**Finding the right band gap among crystals of space group I-4m2**

We search 12 crystals of space group I-4m2 for a band gap of 3.3 eV, within 0.2 eV, calculating one candidate after another with SCAN as implemented in GPAW. The geometries were taken from an earlier relaxation carried out with PBEsol.

We already know the mean atomic mass of each candidate, collected in the table below.

| candidate | mean atomic mass (u) |
|---|---|
| SiPb | 117.64 |
| Al3As2P | 43.63 |
| Ga2InSb3 | 103.26 |
| Mg2CdS3 | 42.87 |
| Ga2InP3 | 57.86 |
| Ga2InAs3 | 79.84 |
| ZrHfSi2O8 | 37.82 |
| Zn2CdS3 | 56.56 |
| ZrHfGe2O8 | 45.25 |
| TaAl2Ni | 73.40 |
| SiGe | 50.36 |
| GaSi | 48.90 |

Among crystals of space group I-4m2, earlier results indicate that the mean atomic mass and the band gap tend to move in opposite directions. This is used to guide the choice.

The first candidate is SiPb, with a band gap of 0.0 eV. Since the result is below the target, the next candidate should have a lower mean atomic mass. We pick Ga2InAs3 (79.84 u), which gives 0.3 eV. Too low, so a lower mean atomic mass is called for. The next choice is Mg2CdS3, at 42.87 u, and it yields 3.0 eV. A linear estimate from the last two results points to a mean atomic mass near 38.76 u. The nearest remaining candidate is ZrHfSi2O8, at 37.82 u, which yields 5.4 eV. Where does this leave the search? Judging by the results and the rule used to choose candidates, the wanted mean atomic mass lies between 37.82 u and 42.87 u. None of the remaining candidates sits in that window, so the search ends after four runs. The best we found was 3.0 eV for Mg2CdS3.